## Tuning the shortest interatomic distance of CsSnI3 (cubic perovskite) by biaxial strain in the plane normal to [001]

Goal: a shortest interatomic distance of 3.03 Å for CsSnI3 (cubic perovskite), within 0.01 Å, by choice of biaxial strain in the plane normal to [001]. The runs are done with PBEsol in the unnamed plane-wave code. Only the settings -3, -2.4, -1.8, -1.2, -0.6 and 0 % are available for runs.

We start at -1.8 % and obtain 3.01 Å. It is known that stretching a crystal usually moves its atoms apart. The value so far is too low, so the next run uses -0.6 %, with a result of 3.05 Å. Fitting a straight line to the last two results puts the target near -1.20 %. The run at -1.2 %, the nearest setting, gives 3.03 Å. This falls within the tolerance. The search is complete after three runs.